Tuning the density of states near the Fermi level of W (bcc) by adjusting the thickness of a film with (001) faces

This search looks for the thickness of a film with (001) faces that brings the density of states near the Fermi level of W (bcc) to 0.741 states/eV per atom, with a tolerance of 0.040 states/eV per atom, using PBE calculations run in SIESTA 5.4.2. The available settings for this search are 4.8, 9.6, 14.3 and 19.1 Å, so the answer has to be taken from these alone.

We begin at 4.8 Å, which yields 1.952 states/eV per atom. The starting setting was at one end of the range, and the value it produced is too high. This leaves only settings on one side to try. We therefore continue with 14.3 Å, which yields 0.810 states/eV per atom. Since the result is closer but still short of the target, we continue to 19.1 Å, which yields 0.716 states/eV per atom. The result is close enough to the target of 0.741 states/eV per atom, and the search stops after three runs.